This workflow searches 10 crystals that contain platinum for a mean nearest-neighbour distance of 2.4773 Å, accepting results within 0.0300 Å. Each candidate is calculated in turn with PBE in VASP 6.6.1.

The candidates, with their known values of mean atomic mass, are as follows.

| candidate | structure | mean atomic mass (u) |
|---|---|---|
| PtP2 | Pa-3 | 86 |
| PdPtSi | P4/nmm | 110 |
| PtRhO4 | Cmmm | 60 |
| PtTeSe | P3m1 | 134 |
| Sc2PdPt | Heusler | 98 |
| PtSO | Cmmm | 81 |
| FePd2Pt3 | Pmmm | 142 |
| KYPt2Sb2 | Pmm2 | 127 |
| Zr3PtS8 | R-3m | 60 |
| Al3AgPtRh | P4mm | 81 |

The choice of candidate is guided by earlier results for crystals that contain platinum: in these, the mean atomic mass and mean nearest-neighbour distance mostly rise together, so a higher mean atomic mass points to a larger mean nearest-neighbour distance. The first candidate is PtP2, with a calculated mean nearest-neighbour distance of 2.2676 Å. The last result is short of the target, so the search moves to PdPtSi, which has a higher mean atomic mass (110 u). It returns 2.4848 Å. This crystal meets the target of 2.4773 Å, which concludes the search after two runs.